# GaIn2Se2S (Cm): mean nearest-neighbour distance against share of In replaced by Al

Target: mean nearest-neighbour distance of GaIn2Se2S (Cm) equal to 2.41 Å ± 0.01 Å, varying the share of In replaced by Al. Method: PBE+D3(BJ), run in SIESTA. Runs can be performed at 0, 25, 50, 75 and 100 %, and at no other setting.

Starting at 50 %, the result is 2.45 Å.

The value exceeds the target, and the direction of the dependence is not yet known. A second run at 25 % gives 2.50 Å.

From the last two runs a linear estimate gives about 70 %, so the next run is at 75 %, the nearest setting to it. It returns 2.43 Å.

The linear estimate based on the last two runs is 89 %. At 100 %, the nearest setting available, the result is 2.41 Å.

The value at 100 %, 2.41 Å, satisfies the target of 2.41 Å.